The in-plane Young's modulus of BN (single layer) is to be brought to 171.34 N/m, with a tolerance of 7.00 N/m, by varying the share of N replaced by P. All values are obtained from GFN1-xTB calculations in tblite. Only a limited set of settings is available for the calculations, namely 0, 25, 50, 75 and 100 %.

First, the calculation is carried out at 25 %. The result is 195.76 N/m. As the result lies too high and one run gives no direction, a second calculation is carried out at 75 %. It yields 143.06 N/m.

If the last two points are joined by a straight line, the target is met at roughly 48 %. At 50 %, the nearest setting that can be used, the result is 166.90 N/m. This value is accepted, as it lies within the tolerance of the target.